## Screening of crystals that contain gallium for a chosen effective hole mass

Which of 12 crystals that contain gallium reaches an effective hole mass of 0.8 mₑ? A deviation of up to 0.1 mₑ is accepted. The candidates are calculated one after the other, using PBEsol in VASP. Known values of the minimum direct gap from earlier calculations are listed for all candidates.

```
candidate	structure	minimum direct gap (eV)
Al3GaInAs5	Imm2	0.896
YAl3Ga2N6	Cm	2.642
ScAl2GaSe6	R3	0.903
Al2GaIn2Sb5	C2	0.430
LiGaSeS	Pmn2_1	0.794
Lu2GaInO6	P-3m1	1.118
Al2Ga5InP8	Cm	1.191
YGaO3	R3c	3.923
Al2Ga4As5P	P3m1	0.745
Y2AlGaP4	Cm	1.054
Y2GaN3	I4/mmm	0.688
ScGaO3	C2/c	2.851
```

For crystals that contain gallium, earlier results link the minimum direct gap to the effective hole mass. A larger minimum direct gap mostly means a larger effective hole mass. Candidates are chosen accordingly.

Run 1: Y2AlGaP4. Result: 1.2 mₑ.

Since the value is too high, Al2GaIn2Sb5 follows. Its minimum direct gap of 0.430 eV is smaller. The calculation gives 0.1 mₑ.

By a straight line through the last two points, the target needs a minimum direct gap of about 0.827 eV. Of the remaining crystals, LiGaSeS is closest with 0.794 eV. It yields 0.8 mₑ.

Its value meets the target of 0.8 mₑ within the tolerance. The search stops with this crystal.